Among 8 crystals of space group R3m that contain sulfur, a crystal with a formation energy of -0.936 eV/atom, within 0.030 eV/atom, is sought. Candidates are calculated one after the other with PBE+D3(BJ) in VASP. Earlier calculations provide the volume per atom of every candidate, as shown below.

```
candidate,volume per atom (Å³)
ZnGeS3,18.771
InSbS3,22.857
CeZrS2O2,18.096
BiSb3Te5S,30.410
Sb3AsTe5S,28.835
Nb3WTe4S4,21.588
GaIn3Se2S2,26.468
Mo2SeS3,17.740
```

Earlier results for crystals of space group R3m that contain sulfur show that those with a larger volume per atom mostly have a higher formation energy. This trend is used to guide the choice of candidates.

A first calculation was made for Nb3WTe4S4, giving -0.704 eV/atom.

The last result lies above the target, which points to a crystal with a smaller volume per atom. ZnGeS3, at 18.771 Å³, produces -0.377 eV/atom.

With ZnGeS3, the result moved in the wrong direction, contrary to the rule of thumb. The volume per atom alone is evidently not decisive, and the search was carried on. Since the result was too high, Mo2SeS3 was chosen next for its smaller volume per atom of 17.740 Å³. A value of -0.919 eV/atom was obtained.

Since this crystal meets the target, it is taken as the result of the search, which required three runs.